At which strain along [010] under uniaxial stress does the maximum atomic spin moment of HfTi2WO8 (Imm2) come to 0.400 μB, within 0.005 μB? Runs with PBEsol in Quantum ESPRESSO were made to find out. Only the settings -2.4, -1.6, -0.8 and 0 % were available for the runs.

The first run, at 0 %, gave 0.370 μB. After the first run at an extreme setting gave a value that was too low, the search was limited to settings on one side. The result for -1.6 % was 0.432 μB. The last two runs, joined by a straight line, met the target near -0.77 %. The next run used -0.8 %, as near as was available, and gave 0.398 μB. The result fell within the tolerance, and no further runs were needed.